The share of Al replaced by In is sought at which the longitudinal speed of sound of Al2S3 (R-3c) reaches 7.6 km/s, within 0.1 km/s. This is answered by calculations with MACE-MPA-0 in MACE 0.3.16. Runs are possible only at 0, 25, 50, 75 and 100 %.

First, 75 % is tried. It gives 5.0 km/s. This result is too low. To find the direction, a second run is needed. At 25 %, it gives 6.4 km/s. The direction was right, but the step was too short. The next run is made at 0 %. The result is 7.6 km/s. The result is close enough to 7.6 km/s, and the search is complete.

The table below lists each run from the text above. The order is that in which the runs were made.

\begin{tabular}{lr}
\hline
share replaced (\%) & longitudinal speed of sound (km/s) \\
\hline
75 & 5.0 \\
25 & 6.4 \\
0 & 7.6 \\
\hline
\end{tabular}